For AlCl3 (C2/m), the question is which biaxial strain in the (001) plane gives a density of 2.36 g/cm³, with a tolerance of 0.01 g/cm³. The runs use MACE-MPA-0+D3(BJ) in MACE. Calculations are available only at -0.75, 0, +0.75 and +1.5 %.

Starting at 0 %, the result is 2.42 g/cm³. So far the value is too high. It is known that stretching a crystal usually lowers its density, and this points to +1.5 % as the next setting. The calculation there gives 2.36 g/cm³. The result is within the tolerance, and with that the search is complete after two runs.